Searching among crystals that contain nitrogen for a crystal with a chosen density

Target for this search: a density of 6.610 g/cm³, within 0.200 g/cm³, among 10 crystals that contain nitrogen. Candidates are calculated in turn with PBEsol in VASP 6.6.1. Each candidate comes with a known mean atomic mass, listed here.

| candidate | mean atomic mass (u) |
|---|---|
| TiRuMo2N2 (Imm2) | 61.5 |
| Al3InN4 (Cm) | 31.5 |
| ZrTiN2 (P4/mmm) | 41.8 |
| Mg2VBiN4 (I-4m2) | 45.6 |
| AlNO4 (I-4) | 17.5 |
| Si4GePbN8 (F-43m) | 36.0 |
| HfTiN (Pm) | 80.1 |
| Y2ScAl3N6 (P3m1) | 32.3 |
| YAl3N4 (Cm) | 28.2 |
| Sc2Al2GaInN6 (P1) | 34.4 |

In earlier results for crystals that contain nitrogen, mean atomic mass and density mostly rise together: a higher mean atomic mass goes with a higher density. This guides the choice.

1. Starting with YAl3N4, the calculation gives 3.853 g/cm³.
2. The value lies below the target. A candidate with a higher mean atomic mass is needed. Mg2VBiN4, at 45.6 u, gives 6.822 g/cm³.
3. Next, ZrTiN2 is chosen, since its mean atomic mass of 41.8 u lies nearest to the 44.4 u given by a straight line through the last two results. It gives 6.479 g/cm³.

With this result the crystal that was looked for has been found.